### Finding the thickness of a film with (11-20) faces that gives Mg4TeSe3 (R3m) a chosen electron affinity

The question was at which thickness of a film with (11-20) faces the electron affinity of Mg4TeSe3 (R3m) reached 3.255 eV, within 0.003 eV. We answered it with SCAN calculations in VASP 6.6.1. Before these calculations, the structures were relaxed with PBE. The answer had to come from runs at 4.3, 6.5, 8.7 and 10.8 Å. Those were the only settings allowed.

The search began at 6.5 Å, which gave 3.106 eV.

That was too low. One run did not show which way to go, so we tried 10.8 Å. It gave 3.261 eV.

The runs at 6.5 Å and 10.8 Å bracketed the target. The next run was at 8.7 Å, in between. It gave 3.253 eV.

That fell within the tolerance. No further run was needed.